## The uniaxial stress of SiGeN2O (Cc) as a function of strain along [010] under uniaxial stress

For SiGeN2O (Cc), we need the strain along [010] under uniaxial stress at which its uniaxial stress comes to 1.74 GPa within 0.30 GPa. We find it with PBEsol runs in VASP. Only the settings -2, -1, +1 and +2 % are available for runs.

We start at +2 % and obtain 3.39 GPa. The value so far is too high. Since more stretching needs more tensile stress, the next run uses +1 %, which gives 1.64 GPa. That is close enough to the target of 1.74 GPa, and the search stops here.